**Selection of a crystal with a required Fermi velocity from crystals of space group P3m1**

Which of 9 crystals of space group P3m1 has a Fermi velocity of 6.227 ×10⁵ m/s, to within 0.100 ×10⁵ m/s? Candidates are calculated one after another with PBE in GPAW. Relaxation of the crystal structures had been carried out beforehand with rev-vdW-DF2. Each candidate is listed below with its previously known mean atomic mass.

| candidate | mean atomic mass (u) |
|---|---|
| B2TeC | 40 |
| GaInBiN | 102 |
| GePbSeC | 93 |
| Ge2PbC | 91 |
| ZrPbAsN | 97 |
| TiPbSeC | 87 |
| SiGe2C | 46 |
| GePbTeC | 105 |
| Ge2SnC | 69 |

In earlier results for crystals of space group P3m1, those with a higher mean atomic mass have, for the most part, a higher Fermi velocity. The selection of candidates takes this into account. The search begins with GaInBiN, for which the calculated Fermi velocity is 9.399 ×10⁵ m/s. Too high, so Ge2SnC is tried next, with a lower mean atomic mass of 69 u. Its result is 6.159 ×10⁵ m/s. This lies within the tolerance around the target of 6.227 ×10⁵ m/s, so this crystal is the one sought. The search required two runs.